The target is a change in volume per atom of 1.09 %, within 0.20 %. The candidates are 9 mercury-doped crystals that contain oxygen. Each run uses PBE in the unnamed plane-wave code on one candidate. For each candidate, the distance to the site's neighbours is already known from previous calculations. The table collects these values.

| candidate | crystal structure | defect | mean distance to neighbours (Å) |
|---|---|---|---|
| LaYAl2O6 | Imm2 | Hg-doped, cell of 40 atoms | 2.2018 |
| Al2GaInO6 | Cm | Hg-doped, cell of 30 atoms | 2.3106 |
| ScGaO3 | Cm | Hg-doped, cell of 30 atoms | 2.3588 |
| Al3InO6 | R3 | Hg-doped, cell of 40 atoms | 2.2635 |
| In2SiGeO7 | Cm | Hg-doped, cell of 44 atoms | 2.3661 |
| Ca2In2O5 | Ima2 | Hg-doped, cell of 36 atoms | 2.3007 |
| InBO3 | R-3c | Hg-doped, cell of 40 atoms | 2.0311 |
| Ga2MoO6 | P4_2/mnm | Hg-doped, cell of 36 atoms | 2.2341 |
| MnIn2FeO6 | P-6m2 | Hg-doped, cell of 30 atoms | 2.3988 |

For mercury-doped crystals that contain oxygen, earlier results link distance to the site's neighbours and change in volume per atom. A higher value of one mostly comes with a lower value of the other. The choice of candidates follows this. The first run is for Hg-doped Ga2MoO6. It gives 3.22 %. This result is too high. A crystal with a larger distance to the site's neighbours is therefore next. This is Hg-doped ScGaO3, with a distance to the site's neighbours of 2.3588 Å. It gives 2.78 %. Too high a value calls for a larger distance to the site's neighbours. The next candidate is Hg-doped MnIn2FeO6, at 2.3988 Å. The result is -0.52 %. A straight line through the last two results puts the target at a distance to the site's neighbours of about 2.3793 Å. Among the remaining candidates, Hg-doped In2SiGeO7 comes nearest, at 2.3661 Å. It gives 1.13 %. This value is close enough to the target. No further crystal is checked.